The biaxial strain in the (0001) plane at which the strain normal to the plane of InAgAu3 (P3m1) reaches −1.0 %, within 0.2 %, was determined by calculations with LDA in Quantum ESPRESSO. Only -2, -1, +1 and +2 % are available as settings for these runs.

The first run, at −2 %, gave 2.7 %. Because the result so far was too high and a crystal that is stretched in a plane usually gets thinner across it, +1 % was chosen next. It gave −0.9 %. With this result the target of −1.0 % is reached within the tolerance, and the search was ended after two runs.